Calculations with vdW-DF-C09 in SIESTA are used to find out at which pressure the lattice parameter b of AlAuTeSe (Pmm2) equals 4.0281 Å, to within 0.0060 Å. No run can be made at settings other than 0, 2, 4, 6 and 8 GPa.

The search starts at 0 GPa, where the result is 4.1384 Å. Because pressure usually shortens the lattice parameters, and the value so far is too high, the workflow moves to 2 GPa. This run gives 4.0969 Å.

The last two results define a straight line that reaches the target at about 5.3 GPa. Since the closest setting available is 6 GPa, the next run uses it and gives 4.0319 Å. This value matches 4.0281 Å within the tolerance, which ends the search.